The aim was to find which of 9 crystals of three elements has a minimum direct gap of 1.204 eV to within 0.100 eV. Candidates were calculated one after another with VASP at the TPSS level. All calculations were performed on geometries previously relaxed with r2SCAN. The following table gives the known mean atomic mass for each candidate.

| candidate | structure | mean atomic mass (u) |
|---|---|---|
| SnSeS | C2 | 76.6 |
| AlAgS2 | I-42d | 49.7 |
| CdRh2O4 | spinel | 54.6 |
| Hf3SnS8 | P2 | 75.9 |
| BaBiO3 | C2/m | 78.9 |
| InBO3 | R-3c | 34.7 |
| MgZnO2 | R-3m | 30.4 |
| Y3ScO6 | Cmc2_1 | 40.8 |
| Si4GeC5 | Cm | 24.5 |

Earlier results for crystals of three elements show that those with a higher mean atomic mass mostly have a smaller minimum direct gap. This trend was used to guide the choice of candidates.

1. The first candidate was Hf3SnS8, for which a minimum direct gap of 0.655 eV was obtained.
2. This result is too low, so a crystal with a lower mean atomic mass was chosen next: CdRh2O4, whose mean atomic mass is 54.6 u. It gave 1.017 eV.
3. A straight line through the last two results put the target at a mean atomic mass of about 43.6 u. Of the candidates left, Y3ScO6 came nearest, at 40.8 u, and gave 3.912 eV.
4. Fitting a straight line to the last two results pointed to a mean atomic mass of about 53.7 u. Next was AlAgS2, with 49.7 u, the nearest available. Result: 2.153 eV.

The search was ended without a match after four runs. From the results obtained and the rule used to guide the search, the wanted crystal would be expected to have a mean atomic mass between 49.7 u and 54.6 u, but none of the untried candidates falls within this interval. The closest value was found for CdRh2O4, at 1.017 eV.